**Adjusting share of V replaced by Ta to reach a target mean nearest-neighbour distance in VB2 (P6/mmm)**

Target for this search: a mean nearest-neighbour distance of 1.9775 Å for VB2 (P6/mmm), within 0.0100 Å, set by choosing the share of V replaced by Ta. The runs are done with PET-MAD-S 1.6 in UPET. Runs are possible only at the following settings: 0, 33.3, 66.7 and 100 %.

The search begins at 33.3 %, which gives 1.9334 Å. The result lies below the target. To find out which way to move, a second run is made at 66.7 %, giving 1.9498 Å.

Not far enough yet. Continuing in the same direction to 100 % gives 1.9993 Å. The search ends without a setting that meets the tolerance. Results for the neighbouring settings 66.7 % and 100 % bracket 1.9775 Å, yet both miss it. Closest is 100 %, with 1.9993 Å, and linear interpolation places the target near 85 %.